This study addressed the biaxial strain in the (0001) plane required for a mean nearest-neighbour distance of 1.959 Å in TiVO3 (R-3), within 0.001 Å. The mean nearest-neighbour distance was calculated with SevenNet-0 using SevenNet. Only the settings -2, -1, 0, +1 and +2 % were available for the calculations.

At 0 %, the initial run resulted in 1.946 Å. The next step followed from the fact that stretching a crystal usually moves its atoms apart. Given that the value so far was too low, +2 % was evaluated and produced 1.959 Å. With this value within the tolerance, the search ended.